This section reports on a search for the pressure at which AlIn4Sb5 (Imm2) attains a lattice parameter b of 22.43 Å, with a tolerance of 0.01 Å. All runs use PBEsol+D3(BJ) in SIESTA 5.4.2. The available settings are limited to 0, 0.5, 1, 1.5 and 2 GPa, and calculations at intermediate values are not possible.

The initial run was made at 0 GPa and produced 22.64 Å. It is established that pressure usually shortens the lattice parameters. Given that the value so far is too high, the next setting to examine is 0.5 GPa, and its result is 22.56 Å. On a straight-line estimate through the last two results, the target lies at about 1.31 GPa. The next run was therefore made at 1.5 GPa, the nearest possible setting, and gave 22.43 Å. The search is therefore complete, having required three runs in total.

All of the runs discussed in this section are collected below in chronological order.

| pressure (GPa) | b (Å) |
|---|---|
| 0 | 22.64 |
| 0.5 | 22.56 |
| 1.5 | 22.43 |